**Volume per atom of crystals that contain scandium: selection of a candidate**

The question is which of 9 crystals that contain scandium has a volume per atom within 0.300 Å³ of 11.976 Å³. r2SCAN calculations in VASP are done for one candidate at a time.

The mean atomic mass of each candidate is already known and is listed below.

| candidate | structure | mean atomic mass (u) |
|---|---|---|
| ScAl2InO6 | R3 | 30.97 |
| Sc2Al3InN6 | P-3m1 | 30.81 |
| ScInPN | P3m1 | 51.19 |
| LuScNb2O8 | P2 | 44.48 |
| Sc3GaH12 | R-3m | 13.54 |
| ScGaGeO | R-3m | 50.83 |
| La2ScInO6 | R3 | 53.36 |
| YSc2In2N5 | Immm | 47.85 |
| ScAlGa2N4 | Cmmm | 33.43 |

For crystals that contain scandium, earlier results indicate that the volume per atom is mostly larger when the mean atomic mass is higher. This rule guided the next choice.

The search begins with ScGaGeO, which gives 16.487 Å³.

Because the result is too high, ScAlGa2N4 is calculated next, as its mean atomic mass of 33.43 u is lower. It gives 9.647 Å³.

The value is below the target, and LuScNb2O8, with a higher mean atomic mass of 44.48 u, is tried next. It gives 12.035 Å³.

The search ends here, as this crystal fits the target. In total, three runs were made.